**Finding a crystal with a target maximum zone-centre phonon frequency without LO shift among crystals that contain thallium**

Here we search among 10 crystals that contain thallium for a crystal with a maximum zone-centre phonon frequency without LO shift of 269.83 cm⁻¹, give or take 9.00 cm⁻¹. Each candidate is calculated separately with r2SCAN in GPAW.

Earlier calculations have already provided the volume per atom for every candidate, as shown in the table below.

<table>
<tr><th>candidate</th><th>structure</th><th>volume per atom (Å³)</th></tr>
<tr><td>RbTlH2</td><td>P4/mmm</td><td>20.6</td></tr>
<tr><td>SrTl</td><td>CsCl type</td><td>33.6</td></tr>
<tr><td>InTlTe2</td><td>I4/mcm</td><td>33.8</td></tr>
<tr><td>TlAsS2</td><td>R-3m</td><td>22.9</td></tr>
<tr><td>Ba2TlPCl2</td><td>P-6m2</td><td>35.1</td></tr>
<tr><td>TlBiS2</td><td>R-3m</td><td>27.2</td></tr>
<tr><td>YTlS2</td><td>R-3m</td><td>26.1</td></tr>
<tr><td>Lu3TlC</td><td>Pm-3m</td><td>21.4</td></tr>
<tr><td>TlSbS2</td><td>R-3m</td><td>25.8</td></tr>
<tr><td>InTlSe2</td><td>I4/mcm</td><td>28.6</td></tr>
</table>

We can let earlier results guide the search. Among crystals that contain thallium, those with a larger volume per atom have mostly shown a lower maximum zone-centre phonon frequency without LO shift.

Our first choice is InTlTe2. Its maximum zone-centre phonon frequency without LO shift turns out to be 187.09 cm⁻¹.

To bring the value up toward the target, we pick a crystal with a smaller volume per atom, namely SrTl with 33.6 Å³. It yields 92.10 cm⁻¹.

With SrTl, the value went the wrong way, so the volume per atom cannot be the only thing that counts. The search goes on. To bring the value up toward the target, we pick a crystal with a smaller volume per atom, namely InTlSe2 with 28.6 Å³. It yields 233.42 cm⁻¹.

From a linear estimate based on the last two results, the target lies at a volume per atom of about 27.3 Å³. Among those left, TlBiS2 is nearest (27.2 Å³) and gives 242.49 cm⁻¹.

A linear estimate from the last two results gives a volume per atom of about 23.0 Å³. The closest remaining candidate is TlAsS2, at 22.9 Å³. The result is 264.04 cm⁻¹.

Since this result falls within the tolerance, we have found the crystal that matches 269.83 cm⁻¹, after five runs.